Which of 11 crystals that contain lead had a formation energy of -0.62 eV/atom, within 0.08 eV/atom? We calculated one candidate after another with PBE in VASP 6.6.1. Below is the mean atomic mass of each candidate, which was known before the search.

```json
[
  {"candidate": "Si2GePb5", "structure": "Cm", "mean atomic mass (u)": 145.60},
  {"candidate": "ScPb2AsO6", "structure": "Imm2", "mean atomic mass (u)": 63.03},
  {"candidate": "CdPb5Se2S4", "structure": "C2/m", "mean atomic mass (u)": 119.55},
  {"candidate": "Li2TiPbO4", "structure": "I-4m2", "mean atomic mass (u)": 41.62},
  {"candidate": "SrZr2PbO6", "structure": "Pmm2", "mean atomic mass (u)": 57.33},
  {"candidate": "BaGe2Pb", "structure": "C2/m", "mean atomic mass (u)": 122.45},
  {"candidate": "Tl2SnPbI6", "structure": "P4/mmm", "mean atomic mass (u)": 149.61},
  {"candidate": "Zn2PbBi", "structure": "Pm", "mean atomic mass (u)": 136.73},
  {"candidate": "ZnCdSn2PbSe5", "structure": "Cm", "mean atomic mass (u)": 101.73},
  {"candidate": "BaAl4PbTe8", "structure": "P422", "mean atomic mass (u)": 105.23},
  {"candidate": "GePbSeS", "structure": "Pmm2", "mean atomic mass (u)": 97.72}
]
```

In earlier results for crystals that contain lead, the formation energy was mostly higher when the mean atomic mass was higher. The candidates were chosen with this in mind.

The search began with CdPb5Se2S4, at -0.53 eV/atom. This was too high, so the next candidate had a lower mean atomic mass: BaAl4PbTe8, at 105.23 u. It gave -0.66 eV/atom. With this result the crystal was identified, and the search was complete.